A search among crystals of space group P4/mmm for a given transverse speed of sound

Goal: find, among 16 crystals of space group P4/mmm, a crystal whose transverse speed of sound is within 0.10 km/s of 3.08 km/s. The transverse speed of sound of each candidate is calculated separately with SevenNet-0 in SevenNet. For each candidate, the mean nearest-neighbour distance is known from earlier calculations:

| candidate | mean nearest-neighbour distance (Å) |
|---|---|
| Sr2TiNbO6 | 2.1671 |
| TaW2Mo | 2.7771 |
| CrInCN | 2.2528 |
| Sr2ZrNbO6 | 2.2231 |
| TiPd | 2.7927 |
| Ca2VFeO6 | 2.0399 |
| KLaHf2O6 | 2.2214 |
| BaSrPb2O6 | 2.3321 |
| Sr2HfNbO6 | 2.2211 |
| Ca2SO | 2.6715 |
| TiTaC2 | 2.1954 |
| SnPb3S4 | 2.9624 |
| LiAgF2 | 2.3218 |
| TiCdSO2 | 2.1933 |
| ZrTi2NbN4 | 2.1684 |
| ZrHfCO | 2.3051 |

Among crystals of space group P4/mmm, a larger mean nearest-neighbour distance has mostly gone with a lower transverse speed of sound in earlier results, and the search uses this as a guide.

The first candidate is BaSrPb2O6, with a transverse speed of sound of 2.36 km/s.

Since the value is below the target, the next candidate has a smaller mean nearest-neighbour distance: Sr2TiNbO6 at 2.1671 Å, giving 3.88 km/s.

A straight line through the last two results puts the target at a mean nearest-neighbour distance of about 2.2539 Å. Of the remaining crystals, CrInCN comes nearest (2.2528 Å) and gives 3.09 km/s.

The search therefore ends: this is the crystal sought.